### A screen of crystals that contain indium by Fermi velocity

Which of 11 crystals that contain indium has a Fermi velocity of 3.4 ×10⁵ m/s, within 0.3 ×10⁵ m/s? The Fermi velocity is calculated with rev-vdW-DF2 in VASP, one candidate at a time. Previous calculations provide the mean nearest-neighbour distance of each candidate. They are listed in the table below.

| candidate | mean nearest-neighbour distance (Å) |
|---|---|
| GaInBiN (P3m1) | 2.248 |
| MnInPCl (R3m) | 2.560 |
| AlInPI (P4mm) | 2.795 |
| InAgAu2 (Pmm2) | 2.902 |
| InAgSi (I4mm) | 2.872 |
| InAuSi (I4mm) | 2.827 |
| AlInPBr (P4mm) | 2.736 |
| VInGeC (R3m) | 2.317 |
| InCuSi (I4mm) | 2.664 |
| InCd (CsCl type) | 3.196 |
| In2CuAg (P4mm) | 2.807 |

To choose among the candidates, we use what earlier results for crystals that contain indium show: a larger mean nearest-neighbour distance mostly comes with a higher Fermi velocity. The first calculation, for In2CuAg, gives a Fermi velocity of 9.9 ×10⁵ m/s. That is too high, so the next candidate has a smaller mean nearest-neighbour distance: VInGeC, with 2.317 Å. It gives 3.3 ×10⁵ m/s. This is close enough to 3.4 ×10⁵ m/s, so this crystal is the answer to the search.